The search looks among 12 crystals that contain platinum for one with a transverse speed of sound of 2.27 km/s, within 0.05 km/s. Each candidate is calculated in turn with PET-OMat-S in UPET 0.3.1.

Earlier calculations give the mean nearest-neighbour distance of each candidate. The table below lists them.

```
candidate           mean nearest-neighbour distance (Å)
PtGeTeS (R3m)                                     2.660
MnFe4Pd3Pt2 (Pm)                                  2.666
Zn3Pt3Sn2 (Pm)                                    2.668
Fe2Ni3Pd2Pt (Pmm2)                                2.585
Al6CuPt3Ir2 (Cmmm)                                2.645
Ni4PdPt2 (R3m)                                    2.552
NiPt3Si4 (Cm)                                     2.376
Ni2PdPt (I4/mmm)                                  2.631
MnCrCd2Pt2 (Cm)                                   2.724
Co2NiPt (P4/mmm)                                  2.560
NiPdPtRu3 (Pmm2)                                  2.570
Ni2PtSi (Pmm2)                                    2.429
```

For crystals that contain platinum, earlier results link a larger mean nearest-neighbour distance with a lower transverse speed of sound in most cases. The choice of the next candidate followed this rule.

Ni2PdPt is calculated first. Its transverse speed of sound comes out as 2.41 km/s.

This exceeds the target. PtGeTeS is chosen next, since its mean nearest-neighbour distance of 2.660 Å is larger. The result is 1.70 km/s.

By a linear estimate, the target lies at a mean nearest-neighbour distance of about 2.637 Å. The nearest candidate left is Al6CuPt3Ir2 (2.645 Å). It gives 2.26 km/s.

The crystal meets the condition. The search took three runs.